We look for the biaxial strain in the (001) plane that brings the density of La4S5O (Cm) to 4.867 g/cm³, with a tolerance of 0.008 g/cm³. Each run uses PBE in Quantum ESPRESSO 7.5. You can run the calculation only at -3.6, -2.4, -1.2 and 0 %.

Run one uses 0 % and returns 4.704 g/cm³.

The current value is too low. From physics we know that stretching a crystal usually lowers its density, so −2.4 % is the sensible next choice. It yields 4.810 g/cm³.

The last two runs, joined by a straight line, suggest about −3.7 %. The closest available choice is −3.6 %, and it yields 4.863 g/cm³.

That meets the target within the tolerance. The search ends here, after three runs.